The task is to find the biaxial strain in the (0001) plane at which WMoSe4 (P-6m2) has a band gap of 0.747 eV, give or take 0.007 eV. We use PBE+D3(BJ) in GPAW 26.7.0 and try one setting after another. Only 0, +1.2, +2.4 and +3.6 % are available as settings for the runs, and any answer must be chosen from among them.

A first run at 0 % gives us 0.768 eV. Since the first run sat at the edge of the available settings and its value was too high, all remaining candidates lie on one side. Of these, +1.2 % comes next, and it gives 0.751 eV. The result lies within the tolerance, which means the search is finished. Reaching 0.747 eV took two runs.